For SiGe (zinc blende), the electron affinity should reach 2.91 eV, give or take 0.02 eV. The setting varied is the thickness of a hydrogen-capped film with (110) faces, and each run uses HSE06@PBE in GPAW 26.7.0. All calculations start from structures that had already been relaxed with PBEsol. Runs are available only at the following settings: 5.9, 7.9, 9.8 and 11.8 Å.

The search starts at 9.8 Å, which gives 3.18 eV. Since the result lies above the target and one run says nothing about the trend, a second run is made at 11.8 Å. It yields 3.24 eV.

Wrong direction. Switching to the other side, the run at 7.9 Å gives 3.08 eV. Going the same way a bit further, the run at 5.9 Å gives 2.90 eV. That is within the tolerance of the target, so the search ends after four runs in total.